For CsSrCl3 (P1), the question is at which share of Cl replaced by I the band gap reaches 4.216 eV, within 0.070 eV. Calculations with PBE in CP2K 2026.2 answer it one run at a time. The calculations can only be carried out at a fixed set of settings, namely 0, 33.3, 66.7 and 100 %.

A first calculation at 66.7 % yields 3.707 eV. The value is below the target, but from one run we cannot yet tell which way the setting should change. A second run at 33.3 % gives 4.236 eV.

That result lies within the tolerance, and the search ends here, after two runs. Between the calculated points, the exact value of 4.216 eV would fall at roughly 34.6 %.